The aim is to find, among 9 crystals of space group P-43m that contain carbon, a crystal whose maximum zone-centre phonon frequency without LO shift is 705.82 cm⁻¹ within 20.00 cm⁻¹. We use PET-OMAD-S in UPET and calculate one candidate at a time. Here are the mean nearest-neighbour distances of the candidates, from calculations done before.

| candidate | mean nearest-neighbour distance (Å) |
|---|---|
| SiGeAs8C4 | 1.8629 |
| Si3C5 | 1.7326 |
| Ta4GeC3 | 2.1439 |
| SiSn3C4 | 2.0174 |
| HfTi3C4 | 2.0513 |
| SiGeP8C4 | 1.7317 |
| Sn3C5 | 1.8276 |
| HfW3C4 | 2.0348 |
| Ge3C5 | 1.7666 |

Earlier results for crystals of space group P-43m that contain carbon show that those with a larger mean nearest-neighbour distance mostly have a lower maximum zone-centre phonon frequency without LO shift. This guides the choice of candidates.

Our first choice is SiGeP8C4, with a result of 1368.89 cm⁻¹. We need a lower value, so we choose Ta4GeC3 with its larger mean nearest-neighbour distance of 2.1439 Å. It gives 682.71 cm⁻¹. Too low, so we pick a smaller mean nearest-neighbour distance. For HfTi3C4, with 2.0513 Å, we get 681.12 cm⁻¹. The result for HfTi3C4 moved away from the target, against the rule of thumb. So the mean nearest-neighbour distance is not all that counts. We continue the search. Since the value is too low, we move to HfW3C4, which has a smaller mean nearest-neighbour distance (2.0348 Å). The result is 713.80 cm⁻¹. So this is the crystal that matches the target of 705.82 cm⁻¹, and the search ends.